The question is at which biaxial strain in the (0001) plane the density of BN (P-6m2) reaches 2.362 g/cm³, within 0.010 g/cm³. This is answered by calculations with rev-vdW-DF2 in VASP. Apart from -3, -1.5, 0, +1.5 and +3 %, no settings are accessible to the runs.

The initial run was done at +3 % and yields 2.197 g/cm³. The value so far is too low. Since stretching a crystal usually lowers its density, the next run uses +1.5 %, which gives 2.261 g/cm³.

A linear estimate from the last two runs puts the target at about -0.9 %. The closest setting available, -1.5 %, was used and gives 2.405 g/cm³. From a straight line through the two most recent results, the target should be met near -0.6 %. The run was made at 0 %, the nearest possible setting, giving 2.331 g/cm³. No available setting reaches the target of 2.362 g/cm³ within tolerance. It is bracketed by the neighbouring settings -1.5 % and 0 %, of which 0 % is closer, with 2.331 g/cm³. From a straight line between the two results, the target would be met at about -0.6 %.

The runs are summarized in the following table, in chronological order.

| strain (%) | density (g/cm³) |
|---|---|
| 3 | 2.197 |
| 1.5 | 2.261 |
| -1.5 | 2.405 |
| 0 | 2.331 |